Screening crystals of space group P4/mmm for a target maximum zone-centre phonon frequency without LO shift

There are 10 crystals of space group P4/mmm to choose from. The aim is a maximum zone-centre phonon frequency without LO shift of 317.80 cm⁻¹, within 20.00 cm⁻¹. Candidates are calculated one after the other with PBE in GPAW.

The following table lists the bulk modulus of the candidates. Each value is taken from earlier calculations.

```
candidate  bulk modulus (GPa)
AlCu                    108.9
AlCoCu2                 157.7
TiTaC2                  292.2
TaCo2Ag                 206.4
TiTaRu2                 230.4
VMoC2                   318.9
NaBi                     29.0
LiAgCl2                  37.7
CuPbPF                   54.8
ScAlN2                  215.5
```

We use a rule from earlier results for crystals of space group P4/mmm. In these crystals, the maximum zone-centre phonon frequency without LO shift mostly rises with the bulk modulus. So a higher bulk modulus points to a higher maximum zone-centre phonon frequency without LO shift.

First, AlCu is calculated. Its maximum zone-centre phonon frequency without LO shift is 247.64 cm⁻¹.

This result is too low. A crystal with a higher bulk modulus is tried next. That is AlCoCu2, with a bulk modulus of 157.7 GPa. It gives 307.25 cm⁻¹.

The result lies within the tolerance. So this is the crystal sought.